**Target electron affinity of ZrSe2 (CdI2 type): scan over number of layers**

We searched for the number of layers that brought the electron affinity of ZrSe2 (CdI2 type) to 5.40 eV, within 0.01 eV, using rev-vdW-DF2 calculations in VASP. Calculations were possible only at 1, 2, 3 and 4 layers, so the search was restricted to these settings.

The first run, at 3 layers, gave 5.43 eV. Because the value was too high and one run could not tell the direction, the next run was placed at 2 layers. It gave 5.40 eV. The value fell within the tolerance around the target of 5.40 eV, which ended the search.